## Finding the thickness of a film with (11-20) faces that gives Y (hcp) the wanted work function

I looked for the thickness of a film with (11-20) faces at which Y (hcp) has a work function of 2.836 eV, allowing 0.010 eV either way, using PBEsol in Quantum ESPRESSO 7.5. The calculations can only be carried out at 3.6, 5.4, 7.2 and 9 Å, so the answer is limited to these settings.

The starting point was 7.2 Å, where the result was 2.986 eV. The result is too high, but a single run cannot indicate the direction. A second run at 9 Å gave 3.036 eV. The value moved the wrong way. Going instead to 5.4 Å, on the opposite side, gave 2.940 eV. This was a step in the right direction but not a sufficient one, so I went on to 3.6 Å. It gave 2.840 eV. With this result the target is met within the tolerance, after four runs.